Finding the biaxial strain in the (111) plane at which RuGe (P2_13) reaches a target in-plane stress

To find the biaxial strain in the (111) plane that brings the in-plane stress of RuGe (P2_13) to 4.34 GPa (tolerance 0.80 GPa), we ran a series of PBEsol calculations in VASP 6.6.1. Only the settings -2, -1, +1 and +2 % are accessible in the present set of runs.

We started at +2 %, which gives 7.41 GPa. At this stage the result was too high. It is known that more stretching needs more tensile stress, so -1 % was chosen next, giving -4.13 GPa. The linear estimate from the last two runs is about +1.2 %. Choosing the nearest setting, +1 %, gives 3.88 GPa. The result agrees with the target of 4.34 GPa within the tolerance, so the search stopped here.

The runs described above are listed below in the order in which they were performed.

```
strain (%)  in-plane stress (GPa)
2                            7.41
-1                          -4.13
1                            3.88
```